The search covers 13 crystals that contain magnesium. Sought: a band gap of 3.45 eV within 0.10 eV, calculated with PBE in SIESTA, one candidate per run.

Mean nearest-neighbour distance of each candidate, from earlier calculations:

```
candidate  structure  mean nearest-neighbour distance (Å)
MgAg4Sn        F-43m                                 2.94
MgCdSeS         Pmm2                                 2.55
LuMg2B6         Cmmm                                 2.04
Mg2SiSnO6         R3                                 1.91
MgZnRh4O8      F-43m                                 2.05
MgZnO2            Pm                                 2.00
Mg3AsP          Cmme                                 2.64
CaMgO2        P4/mmm                                 2.31
MgVPI         P4/mmm                                 2.78
MgH2            Imma                                 1.86
MgTi            R-3m                                 2.93
Mg4Ni3Ag        Cmmm                                 2.68
Mg5Al           P2/m                                 3.05
```

Earlier results for crystals that contain magnesium show that a larger mean nearest-neighbour distance mostly goes with a smaller band gap. This guides the choice of the next candidate.

For LuMg2B6, calculated first, the result is 0.00 eV. Being below the target, this result points to a crystal with a smaller mean nearest-neighbour distance. MgH2, whose mean nearest-neighbour distance is 1.86 Å, gives 3.44 eV. The target was 3.45 eV, and this crystal meets it. Search stopped after two runs.